A crystal with a chosen Drude plasma energy among crystals of two elements

Using PBE in VASP, we calculate the Drude plasma energy of 11 crystals of two elements one after another until one reaches 4.53 eV within 0.10 eV.

Earlier calculations provide the Fermi velocity for every candidate, as the following table shows.

| candidate | structure | mean Fermi velocity (×10⁵ m/s) |
|---|---|---|
| HgBi2 | P6/mmm | 9.5 |
| VH2 | fluorite | 3.4 |
| SnSb | I4mm | 11.8 |
| OsSi | CsCl type | 8.7 |
| Sn2O | CdI2 type | 8.8 |
| Hf2Pd | I4/mmm | 4.5 |
| SrPb | Cmcm | 4.9 |
| Zr3Hf | Cu3Au type | 4.4 |
| IrRu2 | CdI2 type | 5.8 |
| In3Ag | P-6m2 | 9.9 |
| VPt3 | I4/mmm | 3.0 |

We rely on earlier results for crystals of two elements, in which a higher Fermi velocity mostly accompanies a higher Drude plasma energy, to select among the candidates.

Starting with OsSi, we find a Drude plasma energy of 6.22 eV. To bring the value down, we select IrRu2, whose Fermi velocity of 5.8 ×10⁵ m/s is lower, and obtain 8.98 eV. Here IrRu2 breaks the expected trend, ending further from the target, and Fermi velocity therefore cannot decide alone. The search continues. Being above the target, this points to a crystal with a lower Fermi velocity, and VPt3, at 3.0 ×10⁵ m/s, yields 4.48 eV. This crystal is the one sought, and the search ends.